Exercise: search 15 crystals of space group P3m1 that contain carbon for a density of 3.401 g/cm³. The tolerance is 0.300 g/cm³. We calculate one candidate at a time with PBEsol in ABINIT.

We already have the mean atomic mass for each crystal. It is shown in the table.

| candidate | mean atomic mass (u) |
|---|---|
| SiGe2C3 | 35 |
| Ge2Sn3C | 86 |
| SiC | 20 |
| TiSi3C4 | 23 |
| Ta2CN | 97 |
| Si11C | 27 |
| V7GeSnC7 | 40 |
| NbCrMo2C2 | 60 |
| Si2C | 23 |
| HfMoSi2C4 | 47 |
| GeSnPb7C7 | 108 |
| Zr2CN | 52 |
| HfNbMo2C2 | 81 |
| Si3SnC4 | 31 |
| Ti3Ta2Nb3C4 | 69 |

Earlier results for crystals of space group P3m1 that contain carbon show a trend. Those with a higher mean atomic mass mostly have a higher density. We use this to guide the choice.

The search begins with Ge2Sn3C, which gives 5.882 g/cm³.

This is too high. So we choose a crystal with a lower mean atomic mass: NbCrMo2C2, with 60 u. It gives 8.319 g/cm³.

The result for NbCrMo2C2 moved away from the target. This goes against the rule of thumb. Clearly the mean atomic mass is not all that counts. We continue the search. We are above the target. We therefore move to a lower mean atomic mass. The candidate SiC has 20 u and gives 3.227 g/cm³.

The value 3.227 g/cm³ for SiC lies within the tolerance. So SiC is the answer, found after three runs.